**Worked problem: a target lattice parameter a among crystals with the cubic perovskite structure**

Using PET-OMat-S in UPET, candidates among 10 crystals with the cubic perovskite structure are calculated one by one until one has a lattice parameter a within 0.0700 Å of 3.9016 Å. Already available for every candidate is its mean atomic mass:

```
candidate,mean atomic mass (u)
ZrSnO3,52
NdAlO3,44
CsCdBr3,97
SrIrO3,66
CaRuO3,38
LaNiO3,49
YTiS3,47
CsSrH3,45
BaZrO3,55
TlGeI3,132
```

Since earlier results for crystals with the cubic perovskite structure mostly pair a higher mean atomic mass with a larger lattice parameter a, this trend directs the search.

Starting with TlGeI3, the result is 5.9231 Å. Too high. Next is ZrSnO3, chosen for its lower mean atomic mass of 52 u, and it gives 4.1722 Å. From the last two results, a linear estimate points to a mean atomic mass of about 40 u. Of the remaining crystals, CaRuO3, at 38 u, is nearest. It gives 3.9153 Å. The search therefore ends here, after three runs, with the crystal that reaches 3.9016 Å.